# The maximum zone-centre phonon frequency without LO shift of crystals of space group C2 and the search for a prescribed value

A maximum zone-centre phonon frequency without LO shift of 326.8 cm⁻¹, within 20.0 cm⁻¹, is to be found among 8 crystals of space group C2. Calculations with PET-MAD-S 1.6 in UPET are carried out for one candidate at a time.

Earlier calculations provide the bulk modulus for every candidate. These values are collected in the following table.

```
candidate,bulk modulus (GPa)
ZrSi2Ge3N8,188.85
Cd2Sn2AsP3,59.43
Cd2Pb2Sb3P,41.25
Cd2Si2AsP3,73.82
Hf3Ge3N8,149.40
Mg10TlCd,39.61
Cd2Ge2AsP3,67.84
Ta3Si5Ge,162.94
```

Among crystals of space group C2, earlier results indicate that the maximum zone-centre phonon frequency without LO shift is mostly higher where the bulk modulus is higher. The candidates are selected with this in mind. A value of 467.0 cm⁻¹ results for Cd2Si2AsP3, the first candidate. To lower the result, a crystal with a lower bulk modulus is required, and Cd2Pb2Sb3P, with 41.25 GPa, is selected. It gives 271.8 cm⁻¹. From a straight line through the two most recent results, a bulk modulus of about 50.43 GPa is expected to meet the target. The next candidate is Cd2Sn2AsP3, whose bulk modulus of 59.43 GPa comes closest, and the result is 326.0 cm⁻¹. The target of 326.8 cm⁻¹ is met within the tolerance, and the search among the crystals ends here.